This section determines the biaxial strain in the (001) plane that brings the volume per atom of Mg2Sn (antifluorite) to 25.236 Å³ within 0.050 Å³. The calculations use PBEsol in the unnamed code. Our calculations admit no settings other than -1, 0, +1 and +2 %.

The search opens with a run at 0 %. It yields 25.585 Å³. The value so far is too high. Since stretching a crystal usually gives it more volume, the next run moves to -1 %, which gives 25.262 Å³. This lies within the tolerance, and the search ends after two runs.